## Selecting a crystal with a prescribed band gap from films with (010) faces

Which of 15 films with (010) faces has a band gap of 3.79 eV, within 0.20 eV? The band gap is calculated with r2SCAN in the unnamed plane-wave code for one candidate at a time. Earlier calculations give the mean nearest-neighbour distance of each candidate, listed in the following table.

```
candidate       crystal structure                    film  mean nearest-neighbour distance (Å)
HfTiSi2(010)                    –  8 Å, Hf at the surface                               2.6387
Cu2GeTe3(010)                Imm2                  12.6 Å                               2.5269
KClO3(010)                 P2_1/m                   8.4 Å                               1.7324
TiSiGe(010)                  Fdd2                   4.3 Å                               2.4780
Pd2SiGe(010)               Pmc2_1                   6.3 Å                               2.4332
Ga3Sb2P(010)                 Imm2                  12.5 Å                               2.4584
Na5LiC6(010)                 Imm2                   6.1 Å                               1.8653
Nb2As3P(010)                   Cm                   5.0 Å                               2.4929
TaNb2Ru4W(010)                  –  12 Å, W at the surface                               2.5966
Sc2InN3(010)                 Immm                   9.2 Å                               2.2248
SrCaZn4P4(010)               C2/m                   6.0 Å                               2.4887
ScTaO4(010)                  P2/c                  17.0 Å                               1.9370
Ba3P4(010)                   Fdd2                  13.8 Å                               2.6490
MgZn2O3(010)               Cmc2_1                  17.0 Å                               1.9327
SrW2O6(010)                  C2/m                   4.4 Å                               1.8847
```

Within films with (010) faces, earlier results link a larger mean nearest-neighbour distance to a smaller value of band gap in most cases. The candidates are chosen accordingly. The search starts with Cu2GeTe3(010), whose band gap comes out as 0.00 eV. The result lies below the target. The search therefore moves to SrW2O6(010), whose mean nearest-neighbour distance is smaller at 1.8847 Å, and obtains 3.00 eV. This result is too low, so the next candidate has a smaller mean nearest-neighbour distance: KClO3(010), with 1.7324 Å. It gives 5.65 eV. A linear estimate from the last two results puts the target near a mean nearest-neighbour distance of 1.8393 Å. The nearest remaining candidate is Na5LiC6(010) (1.8653 Å), which yields 3.91 eV. The crystal therefore meets the requirement, and no further candidate is examined.